## The biaxial strain in the (0001) plane at which TiFeO3 (R-3) reaches a given volume per atom

We look for the biaxial strain in the (0001) plane that brings the volume per atom of TiFeO3 (R-3) to 11.070 Å³. A deviation of 0.020 Å³ is allowed. The method is MACE-MPA-0, in MACE 0.3.16. The available settings are -2.4, -1.2, 0, +1.2 and +2.4 %, and no others.

First run: +1.2 %. Result: 11.160 Å³. The current value is too high. Physics tells us that stretching a crystal usually gives it more volume. This points to 0 %, which gives 11.058 Å³.

This meets the target 11.070 Å³. No further runs are needed. Between the runs, the value would be exactly 11.070 Å³ at about +0.14 %.